### Search among crystals that contain iridium for a target formation energy

Which of 13 crystals that contain iridium has a formation energy of -0.365 eV/atom, within 0.040 eV/atom? I calculated the formation energy with SevenNet-0 in SevenNet, one candidate at a time. Below, each candidate is listed with its known mean atomic mass.

| candidate | structure | mean atomic mass (u) |
|---|---|---|
| Al4NiAgIr2 | Cmmm | 82.4 |
| NiCu3PtIr | P3m1 | 106.1 |
| Al4CuIr | I422 | 60.6 |
| MnCoNi5Ir | Pmmm | 74.9 |
| IrSn4 | Ccce | 133.4 |
| IrSn | NiAs type | 155.5 |
| BaSrIrO4 | I4mm | 68.7 |
| Ti3Ir3Si2Ge | P-6 | 94.3 |
| CoNi2IrSi8 | Cm | 49.4 |
| Nb3Ir | Pm-3n | 117.7 |
| Ir3Ge | I4/mcm | 162.3 |
| LiInIr4O8 | F-43m | 72.8 |
| TiCu2Ir | F-43m | 91.8 |

Among crystals that contain iridium, earlier results show that those with a higher mean atomic mass mostly have a higher formation energy. I used this to guide the choice. The first candidate is Ir3Ge, and its formation energy comes out as -0.056 eV/atom. The result lies above the target, so the next candidate was IrSn4, with a lower mean atomic mass of 133.4 u. Its result is -0.227 eV/atom. The linear estimate from the last two results is a mean atomic mass of about 110.1 u. Among the remaining crystals, NiCu3PtIr with 106.1 u is nearest, and its result is 0.017 eV/atom. Here the result for NiCu3PtIr went against the rule of thumb, away from the target. Since the mean atomic mass does not settle it, the search continues. Since the result is too high, the next candidate has a lower mean atomic mass. I chose Al4NiAgIr2 (82.4 u), which gives -0.676 eV/atom. A straight line through the last two results puts the target at a mean atomic mass of about 93.0 u. Of the remaining candidates, TiCu2Ir comes nearest, at 91.8 u. It gives -0.354 eV/atom. So this is the crystal that the search was meant to find, reached after five runs.